**Searching among crystals with the half-Heusler structure that contain antimony for a target lattice thermal conductivity at 300 K**

The question in this part is which of 8 crystals with the half-Heusler structure that contain antimony has a lattice thermal conductivity at 300 K of 12.7 W/(m K), within 0.2 W/(m K), where the lattice thermal conductivity at 300 K is calculated for one candidate at a time with PET-OMat-S in UPET.

The mean atomic mass of every candidate is already known and is listed in the table below.

\begin{tabular}{lr}
\hline
candidate & mean atomic mass (u) \\
\hline
ScNiSb & 75.1 \\
ScPdSb & 91.0 \\
LuPdSb & 134.4 \\
ZrCoSb & 90.6 \\
YPtSb & 135.2 \\
LuNiSb & 118.5 \\
ScPtSb & 120.6 \\
VRuSb & 91.3 \\
\hline
\end{tabular}

Since earlier results for crystals with the half-Heusler structure that contain antimony show that a higher mean atomic mass generally comes with a lower lattice thermal conductivity at 300 K, this was used as a guide in the search.

The first calculation was done for LuNiSb, and the result is 10.7 W/(m K).

As this is too low, a crystal with a lower mean atomic mass was needed, so ScPdSb (mean atomic mass of 91.0 u) came next and gave 12.1 W/(m K).

A linear estimate from the last two results places the target near a mean atomic mass of 79.2 u. Among the candidates left, ScNiSb is closest at 75.1 u, and its result is 12.5 W/(m K).

That is within the tolerance, which identifies this crystal as the one being searched for.